# Screening crystals of four elements for a desired band gap

Calculations with HSE03 in VASP are made for one candidate after another, to find which of 14 crystals of four elements has a band gap of 4.56 eV within 0.20 eV. The structures used were those relaxed previously with r2SCAN, a separate method.

Known values of the mean atomic mass for the candidates are as follows.

| candidate | mean atomic mass (u) |
|---|---|
| Al4GaAsP4 (R3m) | 38 |
| NaLiTa2Se6 (Cmmm) | 87 |
| Sc2SiGeO7 (Cm) | 28 |
| Sr2MgSn2O7 (P-42_1m) | 46 |
| Zn4AlGaO7 (P6_3/mmc) | 36 |
| ScAl2InO6 (Cm) | 31 |
| Ba2CuAg3O4 (C2/m) | 73 |
| KTlAg6Se4 (Cm) | 101 |
| MgGaInO4 (Imma) | 39 |
| GaBAsP (Pmm2) | 47 |
| Ba2VInO6 (P4/mmm) | 54 |
| LaCrTeO6 (P-31m) | 46 |
| GaIn3Sb3P (Amm2) | 101 |
| AlGaIn3P5 (R3m) | 60 |

For crystals of four elements, previous results indicate that the band gap is mostly smaller where the mean atomic mass is higher. Candidates are chosen accordingly.

The calculation for Zn4AlGaO7, the first candidate, gives a band gap of 2.66 eV.

As the value is below the target, Sc2SiGeO7 is tried next, having a lower mean atomic mass (28 u). It yields 6.14 eV.

A linear estimate places the target at a mean atomic mass of about 32 u. Among the remaining candidates, ScAl2InO6 is nearest with 31 u, and its result is 3.58 eV.

Status: no match. Wanted mean atomic mass: between 28 u and 31 u, as inferred from the results so far and the search rule. Untried candidates in that range: none. Closest result: ScAl2InO6, 3.58 eV.